We look for a crystal with a minimum direct gap of 0.454 eV, within 0.100 eV. There are 12 crystals that contain tin to choose from. Each candidate is calculated on its own, with r2SCAN in the unnamed plane-wave code.

The table below shows the mean nearest-neighbour distance for each candidate. These values come from earlier calculations.

| candidate | structure | mean nearest-neighbour distance (Å) |
|---|---|---|
| BaSrTiSnO6 | Pmm2 | 2.117 |
| SnO2 | rutile | 2.059 |
| TiSi2SnO8 | Cmmm | 1.826 |
| Ba2SnPbO6 | I4/m | 2.223 |
| HfTiNi2Sn2 | Pmn2_1 | 2.556 |
| SrSnS3 | P6_3mc | 2.633 |
| MgAg2SnTe4 | I-42m | 2.789 |
| Ti2Sn3O10 | P4_2/mnm | 1.986 |
| SnPb6Te7 | R-3m | 3.250 |
| Zn2SnO4 | Imma | 2.016 |
| ZrHfSn2O6 | R3m | 2.060 |
| SrCaTiSnO6 | Pmm2 | 2.052 |

For crystals that contain tin, earlier results show that a larger mean nearest-neighbour distance mostly goes with a smaller minimum direct gap. We use this to pick the next candidate.

Candidate 1 is SrSnS3. We get a minimum direct gap of 0.583 eV. Too high. We move to a larger mean nearest-neighbour distance and choose MgAg2SnTe4, whose mean nearest-neighbour distance is 2.789 Å. The result is 0.399 eV. This is the crystal we were looking for.